# Selection among crystals that contain tin by shear modulus

This memo records a search among 12 crystals that contain tin for a shear modulus of 21 GPa within 3 GPa, calculating one candidate at a time with MACE-MPA-0+D3(BJ) in MACE. Candidate formation energies from earlier calculations are tabulated below.

| candidate | formation energy (eV/atom) |
|---|---|
| MgTiCdSnO6 (R3) | -2.385 |
| TiNiSn (half-Heusler) | -0.552 |
| Ca2TiSnO6 (Fm-3m) | -2.835 |
| Sn4TeS7 (P3m1) | -0.473 |
| HfGeSn2O8 (P2/m) | -2.339 |
| Zn2Cd2GeSnO8 (Pmm2) | -1.577 |
| SnCO4 (I-4) | -1.387 |
| MgZnSnO4 (Pmc2_1) | -2.078 |
| SiGe2SnO8 (P1) | -2.031 |
| BaSn2PbO6 (Pmm2) | -2.046 |
| TiSn4S10 (P-3m1) | -0.700 |
| CsRbSnBr6 (F-43m) | -1.561 |

Within crystals that contain tin, earlier results link a higher formation energy to a lower shear modulus in most cases. The selection relies on this.

The search starts with Ca2TiSnO6, which gives 60 GPa.

The result is above the target, so the next candidate has a higher formation energy: CsRbSnBr6, at -1.561 eV/atom. It gives 7 GPa.

From a straight line through the two latest results, the target corresponds to a formation energy of about -1.898 eV/atom. The next candidate is SiGe2SnO8, at -2.031 eV/atom, with a result of 21 GPa.

This crystal is the one sought. The search is complete.